Screening of phosphorus-doped crystals that contain sulfur for a target change in volume per atom

This section searches 11 phosphorus-doped crystals that contain sulfur for a change in volume per atom of −0.516 % within 0.030 %, calculating one candidate at a time with PET-MAD-S 1.6+D3(BJ) in UPET.

The distance to the site's neighbours of each candidate is known from earlier calculations and is listed in the following table.

\begin{tabular}{lrrr}
\hline
candidate & crystal structure & defect & mean distance to neighbours (Å) \\
\hline
Zr2HfSe4S2 & P3m1 & P-doped, cell of 36 atoms & 2.5428 \\
WMoSe2S2 & Pm & P-doped, cell of 24 atoms & 2.4234 \\
Zn6SeS5 & P3m1 & P-doped, cell of 48 atoms & 2.2708 \\
WMoTeS3 & P3m1 & P-doped, cell of 36 atoms & 2.4238 \\
Zr2Sn2Se5S3 & Cm & P-doped, cell of 24 atoms & 2.5756 \\
W3MoSe4S4 & Pm & P-doped, cell of 24 atoms & 2.4193 \\
SnS2 & CdI2 type & P-doped, +1.6\% biaxial strain in the (0001) plane, cell of 27 atoms & 2.5821 \\
W2TeS3 & P3m1 & P-doped, cell of 24 atoms & 2.4347 \\
CdHgTeS & R3m & P-doped, cell of 28 atoms & 2.4712 \\
ZrSeS & C2/m & P-doped, cell of 36 atoms & 2.5299 \\
WS2 & P6\_3/mmc & P-doped, +2\% biaxial strain in the (0001) plane, cell of 24 atoms & 2.4289 \\
\hline
\end{tabular}

Within phosphorus-doped crystals that contain sulfur, those with a larger distance to the site's neighbours have in earlier results mostly shown a smaller change in volume per atom. The next candidate is chosen with this in mind.

The search begins with P-doped CdHgTeS. Its change in volume per atom is −0.407 %. The value lies above the target. Choosing a larger distance to the site's neighbours, the next candidate is P-doped ZrSeS at 2.5299 Å, giving −0.191 %. The rule of thumb fails for P-doped ZrSeS, whose result moved away from the target. Factors other than the distance to the site's neighbours evidently contribute, and further candidates are examined. Since the value is too high, the search moves to a larger distance to the site's neighbours and takes P-doped SnS2 (2.5821 Å), which yields −0.536 %. This is the crystal that was looked for, and the search stops here.